The question was at which pressure the lattice parameter a of ZrTi2Pb3O9 (Cmmm) would reach 5.65 Å, within 0.01 Å, and we answered it with PBEsol calculations in the unnamed plane-wave code. Only the settings 0, 2, 4, 6 and 8 GPa are admissible for the calculations.

To begin with we ran at 6 GPa, and the result was 5.59 Å. At this point the value was too low. We knew that pressure usually shortens the lattice parameters, so we moved to 2 GPa, which gave 5.63 Å.

Going by a straight line through the two latest results, the target sat at roughly 0.0 GPa. The closest setting on offer was 0 GPa, which came out at 5.65 Å. That fell inside the tolerance, and we were done after three runs.